The aim is to find, among 10 crystals of space group P6_3/mmc, one with a minimum direct gap of 1.743 eV (tolerance 0.080 eV). Each candidate is calculated in turn with SCAN in VASP 6.6.1. Relaxation of the structures was done earlier with PBEsol. Listed below is the mean atomic mass of each candidate, already known:

```
candidate,mean atomic mass (u)
BaAgAs,107
KLaO2,53
SrIn2P2,76
GaAgO2,52
Li3Bi,57
AlCuO2,31
GaInO3,47
NaLiS2,24
KGaO2,35
ScInO3,42
```

Among crystals of space group P6_3/mmc, a higher mean atomic mass has mostly gone with a smaller minimum direct gap in earlier results. The choice follows this.

Starting with GaInO3, the minimum direct gap comes out as 2.315 eV. Too high. Next is Li3Bi, with the higher mean atomic mass of 57 u, giving 1.211 eV. By a straight line through the last two results, the target lies at a mean atomic mass of about 52 u. The closest remaining crystal, GaAgO2 (52 u), gives 2.326 eV. A linear estimate from the last two results points to a mean atomic mass near 55 u, so we take KLaO2 (53 u), the nearest remaining, and get 1.743 eV. The result is within tolerance, so this is the crystal sought, and the search ends after four runs.